Target elastic constant C44 for GaAlN2 (R-3m) through adjustment of the strain along [0001] under uniaxial stress

The target is an elastic constant C44 of 140.8 GPa for GaAlN2 (R-3m), with a tolerance of 1.0 GPa. We vary the strain along [0001] under uniaxial stress and calculate each setting with PBEsol in Quantum ESPRESSO. The choice is limited to -0.8, 0, +0.8 and +1.6 %. Runs at other settings are not possible.

The search begins at -0.8 %, with a result of 156.0 GPa.

Because the first run already sat at the end of the range and came out too high, every remaining setting lies on one side of it. We therefore continued with 0 % and obtained 148.5 GPa.

A linear estimate from the last two runs puts the target near +0.82 %. We run at +0.8 %, the closest setting available, and get 140.9 GPa.

With this result inside the tolerance, the search is complete. It took three runs in total.